## Search over pressure for a target effective hole mass of HfTi2SiO8 (Pmmm)

At which pressure does the effective hole mass of HfTi2SiO8 (Pmmm) reach 2.27 mₑ, within 0.01 mₑ? LAK calculations in VASP are used to find out. Calculations are available only at 0, 2.5, 5 and 7.5 GPa.

The first run, at 7.5 GPa, gives 2.23 mₑ. At the end of the range, the first run fell short of the target. That leaves the settings on one side only. With 5 GPa, the result is 2.27 mₑ. This is within the tolerance, so the search ends after two runs.